## Finding the biaxial strain in the (001) plane that gives Si3Ge2O10 (C2) a chosen band gap

The aim is to find the biaxial strain in the (001) plane at which Si3Ge2O10 (C2) has a band gap of 4.360 eV, to within 0.007 eV. Each trial setting is calculated with PBE using VASP 6.6.1. Runs are available at -0.5, 0, +0.5 and +1 % and at no other settings.

A first calculation at −0.5 % returns 4.441 eV. With the first run at a limit of the range and its value too high, the remaining choices all lie on one side. The run at +0.5 % yields 4.360 eV. That is within the tolerance, and the search stops here, after two runs in total.